I looked for a crystal among 8 crystals that contain germanium with an effective hole mass of 0.46 mₑ, give or take 0.04 mₑ. Each candidate was calculated in turn with PBEsol in PySCF 2.15.1. The crystal structures were relaxed with r2SCAN before these calculations.

I collected the minimum direct gap of the candidates from earlier calculations in this table:

```
candidate	structure	minimum direct gap (eV)
CsGeI2Br	P4/mmm	0.40
TaIrGe	half-Heusler	1.62
Sr2HfGeO6	Fm-3m	4.47
AlGeP	P3m1	1.00
CsGeCl3	cubic perovskite	0.73
CsGeBr3	cubic perovskite	0.44
SiGe4SnN8	Pm	2.03
CsGeI3	cubic perovskite	0.40
```

Among crystals that contain germanium, a larger minimum direct gap has mostly gone with a larger effective hole mass in earlier results, so I let that guide which candidate to try. The search starts at SiGe4SnN8, whose effective hole mass is 1.37 mₑ. Since the result is above the target, I picked CsGeI2Br, with a smaller minimum direct gap of 0.40 eV. Its result is 0.04 mₑ. Drawing a straight line through the last two results points to a minimum direct gap near 0.91 eV. I ran AlGeP, with 1.00 eV, and got 0.16 mₑ. Too low. I moved to TaIrGe, whose minimum direct gap is larger at 1.62 eV, and got 0.65 mₑ. After four runs, the search ends without a match. Going by the results so far and the rule I used to pick candidates, the crystal I am after should have a minimum direct gap between 1.00 eV and 1.62 eV, but none of the untried candidates falls in that range. The closest I got was TaIrGe, at 0.65 mₑ.